For Al2Ga3BN6 (Cm), what pressure gives a mean nearest-neighbour distance of 1.7910 Å within 0.0007 Å? Calculations with PBEsol, done in VASP, will tell us. The available settings are 0, 2, 4 and 6 GPa. Any answer therefore has to be one of these values.

A first run at 0 GPa returns 1.7960 Å. The result so far is too high. Since pressure usually brings the atoms closer together, the next setting should lie on the side that corrects this, so we ran 2 GPa, which gave 1.7911 Å. That is close enough to the target of 1.7910 Å, and no further runs were needed. In total the search took two runs.